We are looking among 9 crystals that contain zinc for one with an elastic constant C11 of 116 GPa, give or take 10 GPa. Candidates are calculated one by one with SevenNet-0 in SevenNet 0.13.0.

The mean nearest-neighbour distance for each candidate is already known from earlier calculations:

| candidate | structure | mean nearest-neighbour distance (Å) |
|---|---|---|
| ZnIn2O4 | spinel | 2.101 |
| MgZnTe2 | P4/mmm | 2.941 |
| Mg2Zn3O5 | I-4m2 | 1.998 |
| Mg2ZnCd2Te5 | R3m | 2.788 |
| Sc2Zn2O5 | P6_3/mmc | 2.020 |
| Zn4TeSe3 | P3m1 | 2.510 |
| ZnCd3Te2Se2 | P3m1 | 2.679 |
| HfZn2GeO6 | R3 | 1.958 |
| ZnCo3C | Pm-3m | 2.024 |

The choice is guided by earlier results for crystals that contain zinc, where a larger mean nearest-neighbour distance usually came with a lower elastic constant C11. Our first run is on ZnIn2O4, which gives 184 GPa. The result is above target, so a larger mean nearest-neighbour distance is called for. ZnCd3Te2Se2 has 2.679 Å and comes out at 53 GPa. A straight line through the last two results puts the target at a mean nearest-neighbour distance of about 2.401 Å. Of the crystals left, Zn4TeSe3 comes nearest, at 2.510 Å, and it gives 77 GPa. No hit this time. With a target of 116 GPa and the rule we searched by, the mean nearest-neighbour distance we need lies between 2.101 Å and 2.510 Å, and none of the untried candidates falls inside it. This is after three runs. The closest value on record is Zn4TeSe3's, 77 GPa.